Which biaxial strain in the (0001) plane gives CsLuS2 (P6_3/mmc) a volume per atom of 24.4 Å³, within 0.1 Å³? We address this with PET-OMAD-S+D3(BJ) calculations in UPET 0.3.1. Calculations are available only at -3, -1.5, 0, +1.5 and +3 %.

We begin with 0 %, which gives 25.6 Å³. The result to date is too high. The next step follows from the fact that stretching a crystal usually gives it more volume. Setting −3 % gives 24.4 Å³. The target, 24.4 Å³, is thus met within the tolerance. In total the search took two runs.